### Locating a target band gap for WS2 (R3m) by varying the strain along [1-100] under uniaxial stress

At what strain along [1-100] under uniaxial stress does the band gap of WS2 (R3m) come to 1.197 eV, within a tolerance of 0.006 eV? This is settled by calculations at the SCAN+rVV10 level in VASP. Calculations are, however, available only at -1.2, 0, +1.2 and +2.4 %, so the answer must be drawn from these settings alone.

At +1.2 %, the calculation yields 1.141 eV. The value falls short of the target. Since one run alone does not reveal the direction of change, a further calculation is performed at 0 %, yielding 1.196 eV. With the target met to within the tolerance, nothing further is required.